The biaxial strain in the (001) plane at which the volume per atom of Al3InO6 (Cm) reaches 11.042 Å³, within 0.020 Å³, is determined from PBE calculations performed with the unnamed plane-wave code. The accessible settings were limited to -1, -0.5, 0, +0.5 and +1 %, and no intermediate values were considered.

The search is started at 0 %, where 10.884 Å³ is obtained. Because stretching a crystal usually gives it more volume and the current value was too low, +0.5 % was chosen for the next run, giving 10.964 Å³. From a straight line through the two most recent results, the target is expected at about +0.99 %. At +1 %, the nearest available setting, 11.045 Å³ is obtained. The tolerance is therefore satisfied, and the search was completed after three runs.